At which pressure does the density of InTlSe2 (I4/mcm) come to 8.67 g/cm³, within 0.05 g/cm³? Calculations with LDA in Quantum ESPRESSO answer this. For this exercise, the available settings are limited to 0, 1.5, 3, 4.5 and 6 GPa.

At 0 GPa, the first run gives 7.67 g/cm³. So far the result is too low, and it is known that pressure raises the density. The search therefore continues with 3 GPa and obtains 8.23 g/cm³. From a linear estimate based on the last two runs, the target lies near 5.4 GPa. The closest setting we can use is 6 GPa, giving 8.67 g/cm³. The target of 8.67 g/cm³ is now met within the tolerance, and the search is complete.